At which biaxial strain in the (001) plane does the band gap of GaAlP2 (P-4m2) come to 2.17 eV, within 0.01 eV? I used HSE06@PBE calculations in GPAW to find out. All calculations start from structures that I relaxed earlier with PBEsol. I can only run the calculation at the following settings: -3, -2, -1 and 0 %.

The first run, at 0 %, gives 2.19 eV. My first run used a setting at one end of the range, and its value came out too high. That leaves only the settings on one side, so I ran −2 % next. It gives 2.07 eV. Since the target falls between the results at −2 % and 0 %, the next run was at −1 %, between the two. The result is 2.17 eV. The result meets the target of 2.17 eV within the tolerance, so the search ends after three runs.

For reference, I give every run in the table below, in the order of calculation.

| strain (%) | band gap (eV) |
|---|---|
| 0 | 2.19 |
| −2 | 2.07 |
| −1 | 2.17 |